## Finding a crystal with a wanted Young's modulus among crystals of space group P4/mmm

The question was which of 9 crystals of space group P4/mmm has a Young's modulus of 285 GPa, within 10 GPa. The Young's modulus had to be calculated with LDA in the unnamed plane-wave code for one candidate at a time. From earlier calculations, the volume per atom of every candidate is already known. The values are as follows.

| candidate | volume per atom (Å³) |
|---|---|
| ScAl2BiO6 | 9.71 |
| Mn6NiIrN2 | 9.77 |
| CdAg | 17.38 |
| Ca2TiRuO6 | 11.02 |
| LiNiCu2 | 10.52 |
| Sr2TiNbO6 | 12.07 |
| LuAl2BiO6 | 9.87 |
| Sc2GaCo | 15.78 |
| ZrTiN2 | 10.47 |

Earlier results for crystals of space group P4/mmm show that those with a larger volume per atom mostly have a lower Young's modulus. I used this to guide the choice of candidates.

I began with Sc2GaCo, whose Young's modulus came out as 117 GPa.

That is too low, so I took a crystal with a smaller volume per atom next: Sr2TiNbO6, with a volume per atom of 12.07 Å³. It gave 278 GPa.

This is the crystal I was looking for, so the search ends here.